The task is to find one of 9 crystals that contain aluminium whose minimum direct gap is 3.6 eV, within 0.1 eV. The minimum direct gap is obtained from calculations with WC in SIESTA, made for a single candidate at a time.

For each of the candidates, the mean nearest-neighbour distance has been determined in previous calculations. The values are as follows.

\begin{tabular}{lr}
\hline
candidate & mean nearest-neighbour distance (Å) \\
\hline
AlAgS2 (R-3m) & 2.3668 \\
LaAl2BiO6 (R32) & 2.0163 \\
AlCuS2 (Pmn2\_1) & 2.2345 \\
Al2Ga3InAs6 (P3m1) & 2.4887 \\
Zn2Al3GaO8 (R-3m) & 1.9362 \\
Al3GaOs2 (C2) & 2.5846 \\
Sc2AlN3 (C2/m) & 2.1291 \\
Al2SbAs (R3m) & 2.5271 \\
Lu2ScAlO6 (R3) & 2.0064 \\
\hline
\end{tabular}

Earlier results for crystals that contain aluminium show that those with a larger mean nearest-neighbour distance mostly have a smaller minimum direct gap. This guides the choice among the candidates.

1. Taking Sc2AlN3 as the first candidate, we obtain a minimum direct gap of 0.4 eV.
2. The value is below the target, and the next candidate is therefore Zn2Al3GaO8, whose mean nearest-neighbour distance of 1.9362 Å is smaller. Its result is 3.6 eV.

The value lies within the tolerance, so this is the crystal the search was meant to find.